Mean nearest-neighbour distance of NbN (NiAs type) as a function of pressure

The question here is at which pressure the mean nearest-neighbour distance of NbN (NiAs type) reaches 2.192 Å, within 0.002 Å. We answer it with calculations using PBE in VASP 6.6.1. Calculations are available only at the following settings: 0, 5, 10, 15 and 20 GPa.

The search begins with a run at 0 GPa. The result is 2.213 Å.

The value so far is too high. Since pressure usually brings the atoms closer together, the next run moves to 10 GPa, which gives 2.192 Å.

That is close enough to the target of 2.192 Å, and the search ends after two runs.